Task: find the thickness of a film with (11-20) faces at which GaBAs2 (R3m) has an electron affinity of 4.09 eV, give or take 0.02 eV. Each run uses PBE in VASP 6.6.1. Only a fixed set of settings is allowed: 3.7, 7.5, 11.2 and 14.9 Å.

We start at 7.5 Å. The result is 4.34 eV. That is too high. A second point is needed to see the trend. At 11.2 Å the value is 4.39 eV. The value moved away from the target. So we go the other way, to 3.7 Å. This gives 4.09 eV. That is close enough to 4.09 eV. The search stops after three runs.